### Searching crystals of space group P-4m2 that contain selenium for a target elastic constant C44

We seek, among 8 crystals of space group P-4m2 that contain selenium, a crystal whose elastic constant C44 equals 33.33 GPa to within 1.00 GPa, calculating the elastic constant C44 of each candidate in turn with GPAW using r2SCAN. Previous calculations have established the volume per atom for each candidate, and the table that follows gathers these results.

```json
[
  {"candidate": "Ga3CuAs2Se2", "volume per atom (Å³)": 22.4},
  {"candidate": "CsKMgSe2", "volume per atom (Å³)": 34.3},
  {"candidate": "Zn3HgSe4", "volume per atom (Å³)": 24.2},
  {"candidate": "MgZn3Se4", "volume per atom (Å³)": 23.5},
  {"candidate": "LiGa3As2Se2", "volume per atom (Å³)": 23.1},
  {"candidate": "ZnCdSe2", "volume per atom (Å³)": 25.5},
  {"candidate": "GaAgSe2", "volume per atom (Å³)": 24.9},
  {"candidate": "Al3CuAs2Se2", "volume per atom (Å³)": 22.3}
]
```

Among crystals of space group P-4m2 that contain selenium, earlier results indicate that a larger volume per atom mostly goes together with a lower elastic constant C44, which served as a guide in selecting the next candidate.

MgZn3Se4 is taken as the first candidate and yields 34.52 GPa. As the result exceeds the target, the search turns to a crystal with a larger volume per atom, namely Zn3HgSe4 (24.2 Å³), and obtains 33.06 GPa. As this result meets the target within the tolerance, this crystal is the one being looked for, and the search was complete after two runs.